## Target mean nearest-neighbour distance of WB (Cmcm): scan over strain along [001] under uniaxial stress

The task was to find the strain along [001] under uniaxial stress at which the mean nearest-neighbour distance of WB (Cmcm) reached 2.088 Å, within 0.001 Å. This was answered with calculations using MACE-MPA-0 in MACE. Runs were limited to -1.5, -0.75, 0, +0.75 and +1.5 %, and the answer was sought among these settings only.

The search began with a run at -1.5 % and a result of 2.081 Å. Because stretching a crystal usually moves its atoms apart, a value that was too low pointed towards 0 %. The run at 0 % gave 2.095 Å. A linear estimate from the last two runs put the target at about -0.75 %, so we ran at -0.75 %, the closest setting available. It gave 2.088 Å. That result was close enough to 2.088 Å, so the search stopped after three runs.